For HfO2 (rutile), the thickness of a film with (001) faces is sought at which the band gap comes to 3.207 eV, with a tolerance of 0.050 eV. Each run is a PBE calculation in VASP 6.6.1. Calculations are available only at 4.9, 8.1, 11.3 and 14.6 Å.

The search starts at 11.3 Å, where the result is 3.455 eV. The value exceeds the target, but one run alone does not reveal the direction to go. A second run at 8.1 Å gives 3.181 eV. The result is close enough to 3.207 eV to lie within the tolerance, so the search stops here.